Target: a work function of 3.445 eV within 0.060 eV, among 8 films that contain silicon. Each candidate is calculated in turn with PBEsol in Quantum ESPRESSO 7.5. Earlier calculations give the mean nearest-neighbour distance of each candidate:

```
candidate      crystal structure                     film  mean nearest-neighbour distance (Å)
CoSi(001)                  P2_13                    8.8 Å                                2.286
TiIrSi2(010)              P2_1/m                    4.0 Å                                2.484
PdPtSiGe(100)             Pmn2_1                    5.4 Å                                2.405
CoSi2(110)                P4/mmm                    7.6 Å                                2.261
ZrHf2Si3(100)                  –  10 Å, Zr at the surface                                2.545
CaMnSi(100)               P4/nmm                    9.7 Å                                2.509
BaSi2(11-20)              P6/mmm                    8.2 Å                                2.720
CaSi2(11-20)           CdI2 type                    7.8 Å                                2.622
```

In earlier results for films that contain silicon, mean nearest-neighbour distances and work functions mostly move in opposite directions: a larger mean nearest-neighbour distance usually means a smaller work function. This guides the choice. The first candidate, CoSi2(110), gives 4.786 eV. The result is too high, which points to a larger mean nearest-neighbour distance. The next candidate is therefore CaMnSi(100), with a mean nearest-neighbour distance of 2.509 Å, and it gives 3.403 eV. Close enough to 3.445 eV, so this is the crystal sought.